Calculations with PBEsol in VASP 6.6.1 are used to find the pressure at which the mean nearest-neighbour distance of Cd2SnTeSe2 (P3m1) equals 2.843 Å to within 0.004 Å. Within this work, runs are possible at 0, 1.5, 3, 4.5 and 6 GPa and at no other settings.

The first run, at 0 GPa, gives 2.884 Å. It is known that pressure usually brings the atoms closer together. With the present value too high, the next run therefore uses 1.5 GPa, which yields 2.864 Å. The last two runs, joined by a straight line, place the target at about 3.1 GPa. At 3 GPa, the nearest setting to that, the result is 2.844 Å. This is within the tolerance, so the search ends here.

All of the runs described so far are summarised below, in the sequence in which they were performed.

| pressure (GPa) | mean nearest-neighbour distance (Å) |
|---|---|
| 0 | 2.884 |
| 1.5 | 2.864 |
| 3 | 2.844 |